We look among 11 crystals that contain arsenic for one with a maximum zone-centre phonon frequency without LO shift of 671.3 cm⁻¹, within 20.0 cm⁻¹. The maximum zone-centre phonon frequency without LO shift is calculated for one candidate at a time, with MACE-MPA-0 in MACE 0.3.16. The mean nearest-neighbour distance of the candidates, from earlier calculations, is listed below.

| candidate | structure | mean nearest-neighbour distance (Å) |
|---|---|---|
| Ga4In4As5P3 | P3m1 | 2.51 |
| NiSiAs | half-Heusler | 2.47 |
| Al2Ga3AsP4 | Cm | 2.39 |
| Au6SbAsO8 | P23 | 2.04 |
| BAsO4 | I-4 | 1.52 |
| Mg4As2Se | P-6m2 | 2.55 |
| Ga3AuAs2Se2 | P-4m2 | 2.51 |
| Al3GaSbAs3 | Pmm2 | 2.51 |
| BaSrAs4O12 | P2/m | 1.95 |
| Li5TiAs2N | P4/mmm | 2.24 |
| CaHfAs2 | R-3m | 2.79 |

For crystals that contain arsenic, mean nearest-neighbour distance and maximum zone-centre phonon frequency without LO shift mostly move in opposite directions in earlier results. A larger mean nearest-neighbour distance therefore suggests a lower maximum zone-centre phonon frequency without LO shift.

1. For Al3GaSbAs3, the first candidate, the maximum zone-centre phonon frequency without LO shift is 330.3 cm⁻¹.
2. Since the value is too low, we try BaSrAs4O12. Its mean nearest-neighbour distance of 1.95 Å is smaller. The result is 712.7 cm⁻¹.
3. The last two results suggest, by a linear estimate, a mean nearest-neighbour distance of about 2.01 Å. Au6SbAsO8 is closest among those left, at 2.04 Å. It yields 667.6 cm⁻¹.

It meets the target within the tolerance. The search ends after three runs.